The target is a density of 5.1 g/cm³, with a tolerance of 0.1 g/cm³, among 8 crystals with the rock-salt structure. Each candidate is calculated in turn with rev-vdW-DF2 in VASP. The following table lists the known mean atomic mass of each candidate.

| candidate | mean atomic mass (u) |
|---|---|
| GeSe | 76 |
| CaO | 28 |
| LaS | 85 |
| GeS | 52 |
| AlSb | 74 |
| GeTe | 100 |
| MoN | 55 |
| HgCl | 118 |

Within crystals with the rock-salt structure, earlier results point to a higher density for those with a higher mean atomic mass, in most cases. This serves as a guide in the search. The search begins with HgCl, which gives 7.5 g/cm³. With the result too high, AlSb follows, having a lower mean atomic mass of 74 u. It gives 5.2 g/cm³. That makes it the crystal sought, and the search stops after two runs.